We seek the strain along [001] under uniaxial stress that brings the transverse strain of Ba2ZrTiO6 (P4/mmm) to 0.227 %. The tolerance is 0.020 %. Calculations use PBEsol in VASP 6.6.1. Calculations are available only at -1, -0.5, +0.5 and +1 %.

We start at +0.5 %. This gives −0.113 %. The current result is too low. It is known that a crystal that is stretched in one direction usually shrinks across it. The search therefore moves to −1 %, which gives 0.233 %. The target is reached within the tolerance. In total, two runs were made. Interpolated, the setting for exactly 0.227 % is about −0.974 %.